**Searching over biaxial strain in the (001) plane for a target minimum direct gap in W3MoO12 (P4)**

The aim here is to find the biaxial strain in the (001) plane that gives W3MoO12 (P4) a minimum direct gap of 0.64 eV, within 0.01 eV. I ran the calculations with PBE in SIESTA. All structures come from an earlier relaxation with PBEsol, and I used them as they were. Runs can be done at -1.5, -1, -0.5 and 0 % and at no other setting.

At −1.5 %, the first run gave 0.77 eV. The first run, made at the limit of the available settings, produced a value that was too high. All remaining candidates therefore lay on one side of it, and of these I took −1 %, which gave 0.72 eV. A linear estimate from the last two runs points to about −0.20 %. I used 0 %, the closest available setting, and it gave 0.62 eV. Since the target falls between the runs at −1 % and 0 %, I chose −0.5 %, between the two. It gave 0.67 eV. This search ended without a match. −0.5 % and 0 % are next to each other among the available settings, and their results enclose 0.64 eV, yet both fall outside the tolerance. I record 0 % as the closest, with 0.62 eV. Interpolating linearly between them puts the target at about −0.20 %.